# Screening films with (110) faces for a target ionisation energy

Which of 10 films with (110) faces has an ionisation energy of 4.791 eV, within 0.100 eV? This was determined by calculating the ionisation energy of one candidate at a time in GPAW 26.7.0 with LDA. For each candidate, band gap is already known from earlier calculations and is listed here:

```
candidate      crystal structure                     film  band gap (eV)
ZrO2(110)               I4_1/amd                    5.6 Å          3.960
Sc2Si2O7(110)               C2/m                    5.0 Å          3.674
AgGaS2(110)                I-42d                    4.0 Å          2.441
Si4SeO7(110)                   –  12 Å, Se at the surface          2.439
K2Se3(110)                Cmc2_1                   17.9 Å          0.772
CsRb2Cl3(110)                  –   8 Å, Rb at the surface          4.145
GaP(110)             zinc blende                   11.5 Å          0.986
GaCuSe2(110)               I-42d                    3.9 Å          1.846
SiC(110)             zinc blende          6.2 Å, H-capped          2.371
ScInN2(110)               P4/mmm                    9.0 Å          0.165
```

Earlier results for films with (110) faces indicate that those with a larger band gap mostly have a higher ionisation energy, and the choice was guided by this.

1. ScInN2(110) was calculated first and gives 4.090 eV.
2. Too low a value is obtained, so the search moves to a larger band gap. GaP(110), at 0.986 eV, gives 5.501 eV.
3. A linear estimate from the last two results places the target near a band gap of 0.573 eV. The closest remaining candidate is K2Se3(110), at 0.772 eV, which gives 4.437 eV.

The search is concluded without a match. Based on the results so far and the selection rule used, the sought crystal should have a band gap between 0.772 eV and 0.986 eV, but none of the untried candidates falls in that range. The closest result, 4.437 eV, was obtained for K2Se3(110).